Searching crystals of space group R-3 for a given volume per atom

Target: a volume per atom of 20.801 Å³, within 0.700 Å³. Candidates: 11 crystals of space group R-3. Method: PET-OMat-S+D3(BJ) in UPET, one calculation at a time.

The mean atomic mass is known for all of them. It is listed below.

```
candidate	mean atomic mass (u)
Se	78.97
Cu2GeCl6	45.82
Li8HfO6	22.00
Li8PbO6	23.91
Li8SnO6	18.01
Na2SnTeO6	38.83
ScInB2S6	37.38
Li2TaNbO6	38.37
Li8GeO6	14.94
SrSbSe3	89.26
CdPSe3	76.06
```

For crystals of space group R-3, a higher mean atomic mass mostly goes with a larger volume per atom. We use this to pick the next candidate.

For Li8PbO6, the first candidate, the calculation gives 9.050 Å³.

The result is below the target. So the next pick is Cu2GeCl6, with a higher mean atomic mass of 45.82 u. It gives 21.216 Å³.

This is the crystal that was sought.